**Biaxial strain in the (001) plane and the Fermi velocity of VAl3 (I4/mmm)**

r2SCAN+rVV10 calculations in VASP locate the biaxial strain in the (001) plane that gives VAl3 (I4/mmm) a Fermi velocity of 1.96 ×10⁵ m/s, within 0.01 ×10⁵ m/s. We can run calculations only at 0, +1.2, +2.4 and +3.6 %.

The search begins at 0 %, which gives 2.04 ×10⁵ m/s.

The search opens at the extreme end of the range, and the result there is too high. That leaves settings on one side only. We run +1.2 % next and obtain 2.00 ×10⁵ m/s.

A linear estimate from the last two results points to roughly +2.4 %, so the next run goes to +2.4 %, the closest available setting, and returns 1.96 ×10⁵ m/s.

That meets the target of 1.96 ×10⁵ m/s within the tolerance, and the search stops.

All runs described so far appear in the table below in the order they were made.

| strain (%) | mean Fermi velocity (×10⁵ m/s) |
|---|---|
| 0 | 2.04 |
| 1.2 | 2.00 |
| 2.4 | 1.96 |